Sheets that contain lead: screening by effective electron mass

The effective electron mass of 11 sheets that contain lead is calculated one candidate at a time, with r2SCAN in VASP, until one comes within 0.010 mₑ of 0.225 mₑ.

The candidates and their band gaps, taken from earlier calculations, are as follows.

<table>
<tr><th>candidate</th><th>band gap (eV)</th></tr>
<tr><td>Zn3Si2PbCl18</td><td>1.78</td></tr>
<tr><td>PbBr2</td><td>3.19</td></tr>
<tr><td>Pb8Te3SeS4</td><td>1.52</td></tr>
<tr><td>Pb8Se5S3</td><td>1.81</td></tr>
<tr><td>Pb3Bi5SbTe12</td><td>1.26</td></tr>
<tr><td>Pb2TeS</td><td>1.37</td></tr>
<tr><td>PbSb2Te4</td><td>0.99</td></tr>
<tr><td>Ge6Pb2Se5S3</td><td>1.34</td></tr>
<tr><td>PbCl2</td><td>3.50</td></tr>
<tr><td>PbBi2Te4</td><td>1.32</td></tr>
<tr><td>Pb3Bi2Sb4Te12</td><td>1.08</td></tr>
</table>

Among sheets that contain lead, earlier calculations indicate that those with a larger band gap generally also have a larger effective electron mass, and the selection was made on this basis. Starting with PbBi2Te4, the calculated value is 0.113 mₑ. The value falls short of the target. The next candidate therefore has a larger band gap: Pb2TeS, at 1.37 eV, which gives 0.222 mₑ. This crystal is therefore the one sought.